# Strain along the line at right angles to a shortest lattice vector under uniaxial stress as a control on the effective electron mass of Ga4SeS3 (single layer)

Using r2SCAN in GPAW 26.7.0, the strain along the line at right angles to a shortest lattice vector under uniaxial stress is varied until the effective electron mass of Ga4SeS3 (single layer) lies within 0.010 mₑ of 0.294 mₑ. Runs are possible at -1.6, -0.8, 0, +0.8 and +1.6 % only, so the answer has to be one of these settings.

At +0.8 %, the first run yields 0.213 mₑ.

Since the value is below the target and a single run gives no direction, a second run follows at +1.6 %, giving 0.208 mₑ.

The last step went the wrong way, so the next run is at -0.8 %, on the other side. It gives 0.258 mₑ.

The last two runs, joined by a straight line, point to about -2.53 %. The run is made at -1.6 %, the nearest available setting, with a result of 0.320 mₑ.

Between -1.6 % and -0.8 %, two neighbouring settings, the result passes through 0.294 mₑ, but neither one lies within the tolerance. The nearest result is 0.320 mₑ for -1.6 %. A straight line between them would reach the target at roughly -1.26 %.